Take AlIr (CsCl type). We change its thickness of a film with (110) faces until the surface energy is 2.02 J/m², within 0.01 J/m². The calculations are PBEsol, done in Quantum ESPRESSO. There are runs at 6.3, 8.5, 10.6 and 12.7 Å. Those are the only settings we can use.

The first run is at 6.3 Å. It gives 2.22 J/m². With the extreme setting yielding an excessive value in the first run, the remaining candidates all lie on a single side. The subsequent calculation at 10.6 Å returns 2.08 J/m². The trend is right. We just need more of it, so we run at 12.7 Å. That gives 2.02 J/m². So 12.7 Å is our answer. Its value of 2.02 J/m² lies within the tolerance. That took three runs.